The aim here is a minimum optical phonon frequency of 124.7 cm⁻¹ for YPtSb (half-Heusler), to within 0.6 cm⁻¹, by adjusting the biaxial strain in the (001) plane. Each trial is a calculation with PBE in VASP. It helps to keep in mind that the calculations cover just -2, -1, 0, +1 and +2 %, and nothing beyond these settings.

At 0 %, the starting point, the result is 122.3 cm⁻¹. Since the result lies below the target and one run says nothing about the trend, a second run follows at -2 %. The result is 126.4 cm⁻¹.

A straight line through the last two runs reaches the target at about -1.2 %. The nearest available setting is -1 %, which gives 125.0 cm⁻¹. At -1 % the result is 125.0 cm⁻¹, which meets the target of 124.7 cm⁻¹. The search took three runs.